The question is which biaxial strain in the (0001) plane brings the band gap of Sc2Ge2Te5 (P-3m1) to 0.77 eV, within 0.02 eV. Runs with r2SCAN+rVV10 in the unnamed code are used to find it. The available runs cover the settings -3, -2, -1 and 0 %. No other setting can be run.

Starting at -1 %, the calculation returns 0.65 eV. The value falls short of the target. A second setting, -2 %, is tried to see how the result responds. It gives 0.51 eV. A straight line through the last two runs reaches the target at about -0.1 %. The nearest available setting is 0 %, which gives 0.77 eV. The target was 0.77 eV, and this result lies within the tolerance. The search therefore ends.